The question is which of 11 crystals that contain bismuth has a maximum zone-centre phonon frequency without LO shift equal to 269.06 cm⁻¹ to within 30.00 cm⁻¹. Candidates are calculated one after another with rVV10, using the unnamed code. The candidates and their mean nearest-neighbour distance, as obtained in earlier calculations:

| candidate | structure | mean nearest-neighbour distance (Å) |
|---|---|---|
| Tl4BiSb3 | I4/mmm | 3.3585 |
| Bi4TeSe5 | Cm | 2.9698 |
| BiSb3Te2Se4 | Cm | 2.9591 |
| Ba2NbBiO6 | Pmm2 | 2.1488 |
| Ca2Bi2Te5 | P-3m1 | 3.1295 |
| BiSbAs2O8 | Pm | 1.7919 |
| GeBi2Sb2S7 | P3m1 | 2.7638 |
| In3GeBiTe7 | P3m1 | 3.0198 |
| Ca2NbBiO6 | Pmm2 | 2.0684 |
| Mg2Bi2Te5 | P-3m1 | 2.9775 |
| NbPb2BiO6 | Pmm2 | 2.1048 |

Among crystals that contain bismuth, a larger mean nearest-neighbour distance has mostly gone with a lower maximum zone-centre phonon frequency without LO shift in earlier results. The next candidate is chosen on this basis.

1. Run 1, BiSb3Te2Se4: 171.32 cm⁻¹.
2. To raise the result, GeBi2Sb2S7 is chosen, whose mean nearest-neighbour distance is smaller (2.7638 Å). Its value is 262.72 cm⁻¹.

The result agrees with the target of 269.06 cm⁻¹ within the tolerance. This crystal is therefore the one sought, found after two runs.